# Control of the strain along [001] under uniaxial stress to set the transverse strain of Al2SbAs (P-4m2)

For Al2SbAs (P-4m2), the strain along [001] under uniaxial stress required for a transverse strain of -0.562 % within 0.080 % is located by successive LDA runs in GPAW. Calculations are available only at the following settings: -2.4, -1.2, +1.2 and +2.4 %.

The first setting, -1.2 %, yields 0.409 %. It is known that a crystal that is stretched in one direction usually shrinks across it. As the value so far is too high, the search moves to +1.2 %, which gives -0.396 %. Since the previous step was too small, the next setting is +2.4 %, with -0.776 %. The search ends without a match. Adjacent settings +1.2 % and +2.4 % bracket the target of -0.562 %, yet both results fall outside the tolerance. The nearest result is -0.396 %, from +1.2 %, and a straight line between the two reaches the target near +1.7 %.